This section shows how to search a set of 9 crystals that contain tantalum for a volume per atom of 16.767 Å³, within 0.200 Å³. The volume per atom of each candidate is calculated in turn with EAM in LAMMPS. For every candidate the mean atomic mass is already known, as listed in the following table.

```
candidate     structure  mean atomic mass (u)
TaNiWMo           F-43m                129.86
TaNi3          P6_3/mmc                 89.26
TaAg5              C2/m                120.05
Ta7W               P2/m                181.31
Ta4Co7Ni           C2/m                 99.59
Ta2Ni      antifluorite                140.20
Ta2W          CdI2 type                181.91
TaW7               Cmmm                183.48
Ta2Co9W             R3m                 89.68
```

Within crystals that contain tantalum, earlier results show that the volume per atom is mostly larger when the mean atomic mass is higher. This observation guides the choice that follows. We begin with Ta2W. Its volume per atom comes out as 17.203 Å³. The result exceeds the target. Following the rule of thumb, we move to a lower mean atomic mass and calculate Ta7W, whose mean atomic mass is 181.31 u. The result is 17.679 Å³. The value for Ta7W lies further from the target than before, so the mean atomic mass cannot be the only consideration. We nevertheless continue with the search. We are above the target, so we look for a lower mean atomic mass. The choice falls on Ta2Ni, with 140.20 u, which gives 16.659 Å³. This is the crystal we were looking for, and the search ends here after three runs.